Exercise: search 15 crystals that contain arsenic for a minimum direct gap of 1.97 eV. The tolerance is 0.08 eV. We calculate one candidate at a time with PBE in ABINIT 10.8.3.

We already know the volume per atom for every candidate from earlier calculations. They are collected in the following table.

| candidate | volume per atom (Å³) |
|---|---|
| K2Be2BiAs (P-6m2) | 26.689 |
| Sr2Li2AsP (Pmm2) | 23.484 |
| Al3As2P (P3m1) | 22.591 |
| AlInAs2 (P-4m2) | 26.312 |
| Al3As2P (I-4m2) | 22.576 |
| Ga5As4P (I-4) | 23.118 |
| Li3As (Fm-3m) | 14.443 |
| Ga5InAsP5 (P3m1) | 22.260 |
| Ga2AsP (P3m1) | 22.294 |
| Li6AsP (P-6m2) | 15.390 |
| Ca3AsN (Pm-3m) | 21.577 |
| NaAsSeS (R3m) | 22.145 |
| Ca2Li2AsP (Pmm2) | 20.842 |
| YAsO4 (I4_1/amd) | 13.466 |
| BaLiAs (P-6m2) | 27.342 |

We can use a trend found in earlier results for crystals that contain arsenic. In these crystals, the minimum direct gap is mostly smaller where the volume per atom is larger. That guides our choice.

We start with Ca2Li2AsP. The calculation gives 0.40 eV.

The last result lies below the target. We pick Li3As, since its volume per atom of 14.443 Å³ is smaller. Its result is 2.30 eV.

We draw a straight line through the last two results. It reaches the target near a volume per atom of 15.554 Å³. The closest candidate left is Li6AsP (15.390 Å³), which gives 2.03 eV.

The result agrees with the target 1.97 eV within the tolerance. The search ends with this crystal after three runs.